This section describes a search for the biaxial strain in the (001) plane that brings the mean nearest-neighbour distance of IrO2 (rutile) to 1.966 Å, with a tolerance of 0.003 Å. All runs use PBEsol in VASP 6.6.1. The available settings are limited to -2.4, -1.2, 0, +1.2 and +2.4 %, and no runs are possible at other values.

A first calculation at 0 % yields 1.959 Å.

The value obtained so far is too low. Since stretching a crystal usually moves its atoms apart, the next run is made with +1.2 %, which gives 1.974 Å. The search is closed without a setting that meets the tolerance. For 0 % and +1.2 %, neighbouring settings, the results enclose the target of 1.966 Å, but both miss it by more than allowed. 0 % gives the closer result, 1.959 Å. From a linear fit through the two results, about +0.6 % is estimated for the target.